# Search among crystals with the half-Heusler structure for a wanted band gap

Calculations with LDA in Elk were run one candidate at a time to find which of 11 crystals with the half-Heusler structure had a band gap of 0.87 eV, within 0.04 eV. Structural relaxation had been carried out earlier with PBE, and the relaxed structures were used as given.

The table below gives the mean atomic mass of every candidate, which was known beforehand.

| candidate | mean atomic mass (u) |
|---|---|
| ZrPtGe | 119.64 |
| ScPtSb | 120.60 |
| HfPtSn | 164.09 |
| MgCuN | 33.95 |
| VFeSb | 76.18 |
| TaFeSb | 119.52 |
| ScPdSb | 91.05 |
| ZrPtSn | 135.00 |
| TiPtSn | 120.55 |
| ScNiSb | 75.14 |
| MgAuN | 78.43 |

Earlier results for crystals with the half-Heusler structure showed that those with a higher mean atomic mass mostly had a larger band gap, and this guided the choice of candidates. First, ScPtSb was calculated, giving a band gap of 0.49 eV. Since the value was too low, the next candidate had a higher mean atomic mass. This was HfPtSn, with a mean atomic mass of 164.09 u, and it gave 0.88 eV. That result matched 0.87 eV within the tolerance, so the search stopped after two runs.